Which of the crystals of space group C222 has the wanted effective electron mass

The task is to find, among 8 crystals of space group C222, a crystal with an effective electron mass of 0.44 mₑ. The tolerance is 0.02 mₑ. The calculations use PBE in VASP 6.6.1, one candidate at a time. For each candidate, earlier calculations provide the minimum direct gap. The table collects these values.

```
candidate    minimum direct gap (eV)
Ga6P5N                         0.755
HfSiGe2O8                      2.880
HfTi2O6                        3.786
Si2CO6                         6.038
Zr3HfO8                        4.025
Ge2CO6                         3.209
GePb2O6                        0.676
Al4Ga2As4PN                    0.309
```

Earlier results for crystals of space group C222 show a pattern. Those with a larger minimum direct gap mostly have a larger effective electron mass. This guides our choice among them.

First, Si2CO6 is calculated. Its effective electron mass is 0.54 mₑ.

Since the result is too high, the next candidate has a smaller minimum direct gap. It is Zr3HfO8, whose minimum direct gap is 4.025 eV. The calculation gives 0.65 mₑ.

The value for Zr3HfO8 went away from the target. This contradicts the rule of thumb. The minimum direct gap is only part of the picture. The search goes on from here. Since the result is too high, the next candidate has a smaller minimum direct gap. It is HfSiGe2O8, whose minimum direct gap is 2.880 eV. The calculation gives 0.44 mₑ.

The value meets the target of 0.44 mₑ. The search ends with this crystal.